For ReWO6 (P4/mmm), the question is which pressure gives a lattice parameter a of 3.796 Å, within 0.004 Å. Calculations with PET-OMat-S, run in UPET 0.3.1, are used to answer it. The data set covers the settings 0, 4, 8 and 12 GPa and no others.

The search starts at 0 GPa, and the value there is 3.826 Å. The value so far is too high. Since pressure usually shortens the lattice parameters, the next setting to try is 4 GPa, which gives 3.804 Å.

The last step went the right way but not far enough, so the next run goes further, to 12 GPa. It gives 3.765 Å. Since the target falls between the values at 4 GPa and 12 GPa, we try 8 GPa, which lies between them, and obtain 3.784 Å. No available setting meets the target. Of the neighbouring settings 4 GPa and 8 GPa, whose results bracket 3.796 Å, neither is close enough, and 4 GPa comes nearest with 3.804 Å. Linear interpolation between them puts the target at about 5.6 GPa.